The aim is to find the biaxial strain in the (0001) plane that brings the mean nearest-neighbour distance of ZrHf3Nb2N6 (P3m1) to 2.231 Å, within 0.001 Å. This is done by a sequence of calculations with PBE in Quantum ESPRESSO 7.5. The settings open to calculation are restricted to -3, -2, -1 and 0 %.

The starting point is 0 %, for which 2.238 Å is found.

Because the current result is too high and stretching a crystal usually moves its atoms apart, the search proceeds to -2 %. The value found there is 2.226 Å.

From a straight line through the two most recent results, the target is expected at about -1.2 %. At -1 %, the closest setting available, 2.231 Å is obtained.

The tolerance is thereby met, and no further runs are needed.